The search covers 13 crystals that contain indium. Target: an estimated Vickers hardness of 6.91 GPa, tolerance 0.10 GPa. Each candidate is calculated separately with r2SCAN in GPAW 26.7.0.

For each candidate, bulk modulus is already available from earlier calculations:

<table>
<tr><th>candidate</th><th>structure</th><th>bulk modulus (GPa)</th></tr>
<tr><td>Ga5InAs6</td><td>P3m1</td><td>71</td></tr>
<tr><td>GaInP2</td><td>P-4m2</td><td>78</td></tr>
<tr><td>GaIn3As4</td><td>P-43m</td><td>61</td></tr>
<tr><td>Ga3InAsP3</td><td>P3m1</td><td>79</td></tr>
<tr><td>Al3InP4</td><td>P-43m</td><td>86</td></tr>
<tr><td>In4SbAs3</td><td>P-43m</td><td>54</td></tr>
<tr><td>In4SbP3</td><td>P-43m</td><td>61</td></tr>
<tr><td>Ga2InSb3</td><td>P3m1</td><td>49</td></tr>
<tr><td>AlIn2P3</td><td>I-4m2</td><td>76</td></tr>
<tr><td>Ga2In2AsP3</td><td>Amm2</td><td>75</td></tr>
<tr><td>AlInSbAs</td><td>P3m1</td><td>56</td></tr>
<tr><td>AlInAs2</td><td>P3m1</td><td>66</td></tr>
<tr><td>GaIn2AsP2</td><td>Imm2</td><td>71</td></tr>
</table>

Among crystals that contain indium, bulk modulus and estimated Vickers hardness mostly rise together in earlier results: a higher bulk modulus goes with a higher estimated Vickers hardness. The search uses this. The first candidate is GaInP2, with an estimated Vickers hardness of 6.51 GPa. The result is below the target, so the next candidate has a higher bulk modulus: Ga3InAsP3, at 79 GPa. It gives 6.95 GPa. The target of 6.91 GPa is met by this crystal, and the search stops here.